I am looking for the share of Sn replaced by Pt at which the volume per atom of SnS2 (CdI2 type) comes to 18.9 Å³ (within 0.2 Å³), using r2SCAN+D3(BJ)-ATM+SOC in the unnamed code. Runs are possible only at 0, 25, 50, 75 and 100 %, so the answer has to come from these settings.

At 0 % I get 23.2 Å³. Since the first value, taken at one end of the available settings, was too high, the remaining candidates all lie on a single side. Next comes 50 %, and it gives 21.1 Å³.

The change was in the right direction but too small. At 100 %, further along, the result is 19.0 Å³. That is close enough to the target of 18.9 Å³, and the search ends here.